We want to find the strain along [0001] under uniaxial stress at which the density of MgZnO2 (R-3m) comes to 5.139 g/cm³, to within 0.005 g/cm³, using PBE calculations in VASP 6.6.1. We can run the calculation at -1.2, 0, +1.2 and +2.4 %, but not at settings between these values.

Our first calculation was done at +2.4 %. It gives 5.038 g/cm³. Our current value was too low. Physics helps here: stretching a crystal usually lowers its density. That fixes the side of the next setting, +1.2 %, and the run there gave 5.073 g/cm³. The last two runs define a straight line that crosses the target at about −1.1 %. At −1.2 %, the closest setting we can use, the result is 5.142 g/cm³. This lies close enough to the target value of 5.139 g/cm³, so no further runs are needed.

The table below lists all runs described above, in the order in which they were made.

| strain (%) | density (g/cm³) |
|---|---|
| 2.4 | 5.038 |
| 1.2 | 5.073 |
| −1.2 | 5.142 |